Candidate search by band gap across crystals that contain lead

Target: a band gap of 2.019 eV, within 0.100 eV, among 16 crystals that contain lead. Each candidate is calculated in turn with vdW-DF in SIESTA. Structures used here had been relaxed beforehand with PBE. Known values of mean atomic mass for all candidates are given in the following table.

| candidate | structure | mean atomic mass (u) |
|---|---|---|
| GePb3C2 | P3m1 | 120 |
| LaTaPb2O6 | Amm2 | 83 |
| ZrTi2Pb3O9 | Pmm2 | 64 |
| TaPb2SbO6 | Amm2 | 81 |
| LaSn2Pb | P4/mmm | 146 |
| ZrSn2Pb3O9 | Pmm2 | 73 |
| SnPb4SeS4 | I4mm | 115 |
| PbSbAsO6 | P312 | 56 |
| TaPb2BiO6 | Amm2 | 90 |
| LaSnPb2 | P4/mmm | 168 |
| Sr2ZrPbO6 | Amm2 | 57 |
| ZrNb2Pb3O9 | Pmm2 | 70 |
| ScTaPb2O6 | Amm2 | 74 |
| LaPb3 | Cu3Au type | 190 |
| La2PbS4 | I-42d | 88 |
| PbZrO3 | Amm2 | 69 |

As earlier results for crystals that contain lead show, a higher mean atomic mass usually means a smaller band gap. Candidates are chosen with this in mind.

The first candidate is LaSnPb2, and its band gap comes out as 0.000 eV.

The value is below target. A lower mean atomic mass should help, so La2PbS4 (mean atomic mass 88 u) was run next and gives 2.213 eV.

On a linear estimate, the target corresponds to a mean atomic mass of about 95 u. Running TaPb2BiO6, the closest remaining candidate at 90 u, gives 1.951 eV.

That matches the target of 2.019 eV, and the search ends after three runs.